### Screen of crystals that contain barium by mean nearest-neighbour distance

The target is a mean nearest-neighbour distance of 1.608 Å, with a tolerance of 0.030 Å, among 12 crystals that contain barium. Each candidate is calculated in turn with MACE-MPA-0 in MACE.

Already available for all candidates is the mean atomic mass, given in this table.

\begin{tabular}{lr}
\hline
candidate & mean atomic mass (u) \\
\hline
BaHfIn2O6 (P4/mmm) & 64.1 \\
BaTiS3 (cubic perovskite) & 56.3 \\
Ba2TiMoS6 (P-3m1) & 61.1 \\
Ba3Sn2B6O16 (P-1) & 35.9 \\
BaMgSi (P4/nmm) & 63.2 \\
BaYCuRuO5 (P4mm) & 52.3 \\
BaTiO3 (Amm2) & 46.6 \\
BaMgPCl (P4/nmm) & 57.0 \\
Ba2ScSbO6 (Fm-3m) & 53.7 \\
Ba2CrSi2O8 (P4bm) & 39.3 \\
Ba6SiSnO10 (I-42m) & 62.8 \\
Ba2Ca2MgPd3O8 (P4/mmm) & 51.6 \\
\hline
\end{tabular}

The choice of candidates follows a pattern seen in earlier results for crystals that contain barium: a higher mean atomic mass mostly comes with a larger mean nearest-neighbour distance.

For BaTiS3, the first candidate, the result is 2.610 Å. That is too high, so a crystal with a lower mean atomic mass comes next: Ba3Sn2B6O16, with 35.9 u. It gives 1.627 Å. This crystal is the one that was looked for, found after two runs.